## Finding a crystal with a chosen formation energy among crystals that contain hafnium

This search looks among 13 crystals that contain hafnium for one whose formation energy is −0.9849 eV/atom within 0.0300 eV/atom, calculating candidates one by one with PBE+D3(BJ) in GPAW. Values of the mean nearest-neighbour distance from earlier calculations are available for all candidates and appear in the table that follows.

\begin{tabular}{lrr}
\hline
candidate & structure & mean nearest-neighbour distance (Å) \\
\hline
HfSn2Se4S2 & Cm & 2.629 \\
HfWS4 & P-3m1 & 2.478 \\
Zr2HfSe6 & P-31m & 2.671 \\
Hf3SeS5 & P3m1 & 2.556 \\
Hf2TiSnS8 & Pm & 2.493 \\
HfTeS2 & P2\_1/m & 2.579 \\
ZrHfTiSe6 & P312 & 2.597 \\
ZrHf2TaSe8 & C2/m & 2.635 \\
ZrHfBr3Cl5 & P1 & 2.436 \\
HfSnSe4 & P-3m1 & 2.695 \\
HfTaTe2Se2 & Pm & 2.680 \\
Hf3Ta2Te2Se8 & P3m1 & 2.664 \\
HfTaSe2S2 & Pm & 2.527 \\
\hline
\end{tabular}

Since earlier results for crystals that contain hafnium show a larger mean nearest-neighbour distance mostly accompanying a higher formation energy, the search among them relied on this tendency.

1. Starting with HfSnSe4, the calculated formation energy is −0.8508 eV/atom.
2. The value exceeds the target, so the next candidate has a smaller mean nearest-neighbour distance. This is Hf3Ta2Te2Se8, with 2.664 Å, and it gives −0.9774 eV/atom.

That places it within the tolerance, and the search concludes after two runs.